Calculations with PBE in VASP 6.6.1 are performed on one candidate at a time to find which of 10 crystals with the spinel structure that contain sulfur has a formation energy of -1.5043 eV/atom, within 0.0400 eV/atom.

For each candidate, the volume per atom obtained in earlier calculations is given in the table below.

```json
[
  {"candidate": "La2CdS4", "volume per atom (Å³)": 29.2},
  {"candidate": "CaAl2S4", "volume per atom (Å³)": 21.3},
  {"candidate": "LiMn2S4", "volume per atom (Å³)": 17.0},
  {"candidate": "Cr2CdS4", "volume per atom (Å³)": 19.6},
  {"candidate": "CaCr2S4", "volume per atom (Å³)": 21.0},
  {"candidate": "Al2CdS4", "volume per atom (Å³)": 19.9},
  {"candidate": "ZnAl2S4", "volume per atom (Å³)": 18.3},
  {"candidate": "Lu2HgS4", "volume per atom (Å³)": 24.7},
  {"candidate": "Ni2CuS4", "volume per atom (Å³)": 15.8},
  {"candidate": "ZnIn2S4", "volume per atom (Å³)": 22.1}
]
```

Among crystals with the spinel structure that contain sulfur, a larger volume per atom has been found in earlier results to go mostly with a lower formation energy, and the selection was guided accordingly. Calculation of ZnAl2S4 as the first candidate yields -1.0166 eV/atom. The result lies above the target. Accordingly, ZnIn2S4, whose volume per atom of 22.1 Å³ is larger, is calculated next and gives -0.6092 eV/atom. The rule of thumb is not borne out by ZnIn2S4, whose result lies further from the target. Factors other than the volume per atom are evidently involved, and further candidates are calculated. To lower the result, a crystal with a larger volume per atom is selected: La2CdS4 (29.2 Å³). Its calculation yields -1.6581 eV/atom. The value is too low, and Lu2HgS4, having a smaller volume per atom of 24.7 Å³, is therefore examined. It gives -1.5191 eV/atom. The target of -1.5043 eV/atom is reached within the tolerance, and the search was completed after four runs with this crystal.